**Finding the share of O replaced by P that gives SrSnO3 (Imma) the lattice parameter a we want**

Our goal here is a lattice parameter a of 6.001 Å for SrSnO3 (Imma), within 0.060 Å. We vary the share of O replaced by P and calculate each setting with PET-OMat-S in UPET. We can only run calculations at 0, 2.78, 4.17 and 16.67 %, so those are the settings we have to work with.

We start at 2.78 % and get 5.849 Å. We're below the target, but with a single run we can't tell which direction helps. So we run at 16.67 % and get 6.193 Å. The linear estimate from the last two runs puts the target at about 8.9 %. So we go to 4.17 %, the nearest setting we have, which gives 5.875 Å. We end up stuck between 4.17 % and 16.67 %. They are neighbours, and 6.001 Å lies between their results, yet neither is within the tolerance. 4.17 % comes closest with 5.875 Å. A straight line between the two puts the target at roughly 9.1 %.